### The density of Bi2SeO2 (I4/mmm) as a function of strain along [001] under uniaxial stress

I looked for the strain along [001] under uniaxial stress at which Bi2SeO2 (I4/mmm) has a density of 9.19 g/cm³, allowing 0.01 g/cm³ either way, and used PBE in VASP for every run. Runs can be done at -1.5, -0.75, 0, +0.75 and +1.5 % and at no other setting.

At -0.75 %, the first run gave 9.23 g/cm³.

The value so far is too high. Since stretching a crystal usually lowers its density, I moved to 0 %, which gave 9.19 g/cm³. Since this lies within the tolerance, no further runs were needed. The search took two runs in total.